### Search over biaxial strain in the (100) plane for a target mean nearest-neighbour distance in SiSn (Cm)

Goal: find the biaxial strain in the (100) plane at which the mean nearest-neighbour distance of SiSn (Cm) reaches 2.4711 Å, within 0.0020 Å. We run PET-OMAD-S calculations in UPET. The setup allows runs at -2, -1, 0, +1 and +2 % and at no other settings.

We start at 0 % and get 2.4807 Å.

The value so far is too high. Since stretching a crystal usually moves its atoms apart, the next run moves to -1 %, which gives 2.4718 Å. That lies close enough to 2.4711 Å, and the search ends after two runs.